Calculations with r2SCAN in VASP 6.6.1 serve to locate the thickness of a film with (11-20) faces at which Al3GaBiAs3 (R3m) reaches an ionisation energy of 4.883 eV, within 0.030 eV. Only the settings 4.1, 6.2, 8.3 and 10.3 Å were available for the runs.

At 6.2 Å, the first run yields 5.096 eV. Since the value is above the target and a single run gives no direction, a second run follows at 8.3 Å, giving 5.049 eV. That step was in the right direction yet too small. Going further, to 10.3 Å, gives 4.879 eV. That result lies close enough to 4.883 eV, so no further run is needed.